Finding the thickness of a film with (110) faces that gives CdGeAs2 (I-42d) a target surface energy

The goal is a surface energy of 0.588 J/m², within 0.003 J/m², for CdGeAs2 (I-42d), and the setting we vary is the thickness of a film with (110) faces. All runs use r2SCAN in VASP. The calculations can only be carried out at 4.2, 8.4, 12.6 and 16.8 Å, so the answer has to come from among these settings.

At 8.4 Å, the first calculation yields 0.574 J/m².

That is below the target. To see which way the value moves, we also ran at 16.8 Å and obtained 0.587 J/m². The result is within the tolerance, which completes the search after two runs.